### The density of states near the Fermi level of Cu2PbPN (P4/mmm) as a function of pressure: work so far

We want to find the pressure at which the density of states near the Fermi level of Cu2PbPN (P4/mmm) comes to 0.67 states/eV per atom, to within 0.01 states/eV per atom, using PBE calculations in VASP. Only the settings 0, 2, 4 and 6 GPa are available for runs.

The search begins at 4 GPa, with a result of 0.60 states/eV per atom.

This is too low. A single run says nothing about which way the value moves, so we tried 0 GPa as well and got 0.67 states/eV per atom.

This result is inside the tolerance, so the search is complete.